Screening of crystals that contain arsenic for a target band gap

This section searches 8 crystals that contain arsenic for one with a band gap of 1.10 eV to within 0.04 eV, calculating the band gap of each candidate in turn with PBEsol in GPAW with local orbitals. Lattice parameters and atomic positions come from an earlier relaxation with PBE.

The following table gives the mean atomic mass, known beforehand, for every candidate.

```
candidate      structure  mean atomic mass (u)
LiGaAs2O7             C2                  30.8
InBSbAs             Pmm2                  80.6
AlGa3As2P2    I2_12_12_1                  56.0
AlGa6As5P2            Cm                  63.0
AlGa3As2P2          Pmm2                  56.0
In3AsPN             P3m1                  77.4
AlInSbAs            Pmm2                  84.6
Al3In3Sb4As2          Cm                  88.5
```

For crystals that contain arsenic, earlier results indicate that the band gap is mostly smaller when the mean atomic mass is higher. This is used to select candidates.

The search begins with Al3In3Sb4As2, for which the calculated band gap is 0.00 eV. The result is too low. AlGa6As5P2, with a lower mean atomic mass of 63.0 u, follows and gives 0.68 eV. Since the result falls short of the target, the search turns to AlGa3As2P2 (I2_12_12_1), whose mean atomic mass is lower, at 56.0 u. Its result is 1.11 eV. With a deviation from 1.10 eV inside the tolerance, this crystal is the one sought.